## Finding the strain along [010] under uniaxial stress at which Ge3SnO8 (Cmmm) reaches a given band gap

At what strain along [010] under uniaxial stress does the band gap of Ge3SnO8 (Cmmm) reach 2.975 eV, to within 0.010 eV? We answer this with calculations using HSE06@PBE in GPAW 26.7.0. The calculations were done on structures relaxed beforehand with a separate method, PBEsol. Only the settings -2.4, -1.2, 0, +1.2 and +2.4 % are open to calculation, so the search proceeds over this list alone.

Our first run is made at −2.4 %, and it gives 3.110 eV.

With the first setting taken from one end of the range, the value it gives is too high, and so the search can only continue in one direction. Moving on to 0 %, we obtain 2.978 eV. Since this is close enough to the target of 2.975 eV, no further runs are needed.